The task is to find, among 9 crystals that contain oxygen, one whose mean nearest-neighbour distance is 2.19 Å, within 0.01 Å. Candidates are calculated one after another with SevenNet-0 in SevenNet.

The mean atomic masses of all candidates are available beforehand and listed here:

```
candidate           mean atomic mass (u)
Nb3SnPb2O9 (P-3m1)                    64
Sc2AlGaO6 (Cm)                        28
SrCaNbSnO6 (P4mm)                     44
TaClO2 (P4/mmm)                       62
ScGaO3 (R32)                          33
Nb2SnO6 (P-3m1)                       45
MgZnSi2O6 (R3)                        24
SrPb3O4 (Pm-3m)                       97
Mg2HfSnO6 (R3)                        44
```

Among crystals that contain oxygen, a higher mean atomic mass has mostly gone with a larger mean nearest-neighbour distance in earlier results, and this guides which candidate we try.

The first candidate is SrCaNbSnO6, with a mean nearest-neighbour distance of 2.15 Å. That's too low, so next is a crystal with a higher mean atomic mass: Nb2SnO6, at 45 u. It gives 2.09 Å. This step, to Nb2SnO6, went against the expected trend and away from the target. So the mean atomic mass is only part of the picture, and the search continues. Because the result is too low, TaClO2 is calculated next. Its mean atomic mass of 62 u is higher, and it yields 2.08 Å. The rule of thumb fails for TaClO2, whose result moved away from the target. The mean atomic mass alone does not settle it, so we keep going. Because the result is too low, Nb3SnPb2O9 is calculated next. Its mean atomic mass of 64 u is higher, and it yields 2.19 Å. This crystal meets the target, and the search ends after four runs.